Target: a band gap of 6.595 eV for AlGaO3 (R3c), within 0.020 eV, reached by adjusting the biaxial strain in the (10-10) plane. Each run is a PBE0@PBE calculation in GPAW 26.7.0. The crystal structures had been relaxed with a different method, PBEsol, before these calculations. No settings other than -1.5, -0.75, 0, +0.75 and +1.5 % are available for runs.

A first run at -0.75 % gives 6.529 eV. The result falls short of the target. To learn the direction, a second run is made at +0.75 %. It gives 6.321 eV. A straight line through the two latest results meets the target at about -1.23 %. The setting -1.5 % is taken as nearest and gives 6.605 eV. The target is reached within the tolerance, and the search is stopped.